This section records a search among 11 crystals that contain cadmium for one with an effective electron mass of 0.89 mₑ, within 0.02 mₑ. Each candidate was calculated in turn with PBE in CP2K. All calculations start from structures that I relaxed earlier with PBEsol. Earlier calculations give the minimum direct gap of all candidates, as listed below.

```json
[
  {"candidate": "ZnCd3Sn2O8", "structure": "Pm", "minimum direct gap (eV)": 0.6},
  {"candidate": "Cd5TeSe4", "structure": "I-4m2", "minimum direct gap (eV)": 0.5},
  {"candidate": "CdSnH2O4", "structure": "Pm", "minimum direct gap (eV)": 1.1},
  {"candidate": "CdTe", "structure": "P6_3mc", "minimum direct gap (eV)": 0.8},
  {"candidate": "ZnCd2S3", "structure": "C2", "minimum direct gap (eV)": 1.4},
  {"candidate": "MgCdSn2O6", "structure": "Pmn2_1", "minimum direct gap (eV)": 1.5},
  {"candidate": "CdS", "structure": "wurtzite", "minimum direct gap (eV)": 1.2},
  {"candidate": "LaScCdO4", "structure": "I4mm", "minimum direct gap (eV)": 1.7},
  {"candidate": "ZnIn4CdSe8", "structure": "C2", "minimum direct gap (eV)": 0.9},
  {"candidate": "BaSrCdO3", "structure": "Imm2", "minimum direct gap (eV)": 0.9},
  {"candidate": "Cd3S3O10", "structure": "P2_1", "minimum direct gap (eV)": 3.6}
]
```

Among crystals that contain cadmium, earlier results show that those with a larger minimum direct gap mostly have a larger effective electron mass. I used this to guide the choice.

I started with MgCdSn2O6, which gives 0.20 mₑ.

Since the result is too low, the next candidate has a larger minimum direct gap. I chose Cd3S3O10 (3.6 eV), which gives 0.88 mₑ.

I therefore take this crystal as the answer to the search, after two runs in total.